Selection among crystals that contain germanium by formation energy

To identify which of 12 crystals that contain germanium has a formation energy of 0.38 eV/atom within 0.03 eV/atom, we compute the formation energy of individual candidates sequentially with PET-OMAD-S in UPET. Earlier calculations provide the mean nearest-neighbour distance for every candidate, as summarised in the following table.

```json
[
  {"candidate": "CdGeSbP", "structure": "R3m", "mean nearest-neighbour distance (Å)": 2.52},
  {"candidate": "AlGePbH", "structure": "P3m1", "mean nearest-neighbour distance (Å)": 2.11},
  {"candidate": "Ta2SiGe3", "structure": "C2", "mean nearest-neighbour distance (Å)": 2.61},
  {"candidate": "GeSn2Se4", "structure": "C2/m", "mean nearest-neighbour distance (Å)": 2.73},
  {"candidate": "TaGeC2", "structure": "P6_3mc", "mean nearest-neighbour distance (Å)": 2.02},
  {"candidate": "ZnPtGe2", "structure": "P-3m1", "mean nearest-neighbour distance (Å)": 2.54},
  {"candidate": "Pt2Ge3", "structure": "P-3m1", "mean nearest-neighbour distance (Å)": 2.57},
  {"candidate": "Nb2Ge3C5", "structure": "R3m", "mean nearest-neighbour distance (Å)": 2.01},
  {"candidate": "SiGe2", "structure": "fluorite", "mean nearest-neighbour distance (Å)": 2.65},
  {"candidate": "ZrSi4Ge5", "structure": "I-4m2", "mean nearest-neighbour distance (Å)": 2.42},
  {"candidate": "W2Si3Ge", "structure": "Cmmm", "mean nearest-neighbour distance (Å)": 2.60},
  {"candidate": "PtGe4Te2Se3", "structure": "R3m", "mean nearest-neighbour distance (Å)": 2.74}
]
```

As earlier results for crystals that contain germanium show, candidates whose mean nearest-neighbour distance is larger usually have a formation energy that is lower. The search is steered by this trend.

The search starts with GeSn2Se4, which gives -0.32 eV/atom.

The result being too low, the search proceeds to TaGeC2, whose mean nearest-neighbour distance of 2.02 Å is smaller. It returns 0.36 eV/atom.

Accordingly, this is the crystal in question, and the search ends here.